Which of 13 crystals of space group F-43m has a band gap of 0.5 eV, within 0.1 eV? Candidates are calculated one by one with LDA in GPAW 26.7.0. Geometries were taken from PBE relaxations done before these calculations. Already at hand is the mean atomic mass of every candidate:

```
candidate    mean atomic mass (u)
RbLaMgMoO6                     44
ZnIn4CdO8                      55
KLaMgWO6                       48
Cr4AlCuS8                      40
GaAlAs2                        62
ZnSO4                          27
ZnGa4CdO8                      42
NiCuPdSn                       87
GaAlP2                         40
LiLaHfTiO6                     47
SrTiSnPbSe6                    94
KLaMgTeO6                      43
ZnNiCuPd                       74
```

The choice rests on earlier results for crystals of space group F-43m. There, the band gap is mostly smaller where the mean atomic mass is higher. The first candidate is ZnIn4CdO8. Its band gap comes out as 0.9 eV. Too high. A crystal with a higher mean atomic mass comes next: GaAlAs2, at 62 u. It gives 0.5 eV. The search ends here, after two runs. This crystal is the one sought.